Sought is the strain along [110] under uniaxial stress at which SrC2 (I4/mmm) has a volume per atom of 18.856 Å³, within 0.030 Å³. Calculations with r2SCAN in VASP are used. Runs are restricted to -2, -1, 0, +1 and +2 %, and no other settings can be used.

The calculation at 0 % yields 19.127 Å³.

It is known that stretching a crystal usually gives it more volume. With the current value too high, −2 % was therefore chosen next, and 18.841 Å³ was obtained. With this, 18.856 Å³ is matched within the tolerance after two runs, and the search is closed.